Searching crystals of space group R3m that contain phosphorus for a chosen volume per atom

Task: pick out, from 13 crystals of space group R3m that contain phosphorus, one with a volume per atom of 24.9 Å³ (within 0.3 Å³). The volume per atom comes from PET-OMAD-S runs in UPET 0.3.1, one crystal per run. The mean atomic mass is already known for every candidate. It is listed below.

<table>
<tr><th>candidate</th><th>mean atomic mass (u)</th></tr>
<tr><td>AlIn4AsP4</td><td>68.51</td></tr>
<tr><td>Al4Ga3As2P5</td><td>44.42</td></tr>
<tr><td>Ga2PN</td><td>46.11</td></tr>
<tr><td>In4SbP3</td><td>84.25</td></tr>
<tr><td>InAuP2</td><td>93.43</td></tr>
<tr><td>LiAlPCl</td><td>25.09</td></tr>
<tr><td>Cd4Ge4As7P</td><td>80.97</td></tr>
<tr><td>Ga4SbP3</td><td>61.70</td></tr>
<tr><td>AlGa3P4</td><td>45.01</td></tr>
<tr><td>Al5As4P</td><td>46.56</td></tr>
<tr><td>Al3GaAs3P</td><td>50.80</td></tr>
<tr><td>Al4SbP3</td><td>40.33</td></tr>
<tr><td>Al5As2PN2</td><td>34.37</td></tr>
</table>

For crystals of space group R3m that contain phosphorus, earlier results link mean atomic mass and volume per atom. Where the mean atomic mass is higher, the volume per atom is mostly larger too. That steers the search. First up is Al5As2PN2, with a result of 16.9 Å³. A higher mean atomic mass should bring the value up. So we try In4SbP3, at 84.25 u. The result is 27.5 Å³. The last two results, joined by a straight line, point to a mean atomic mass of roughly 72.02 u. Next: AlIn4AsP4 (68.51 u), result 24.9 Å³. So this crystal is the one sought. We stop here.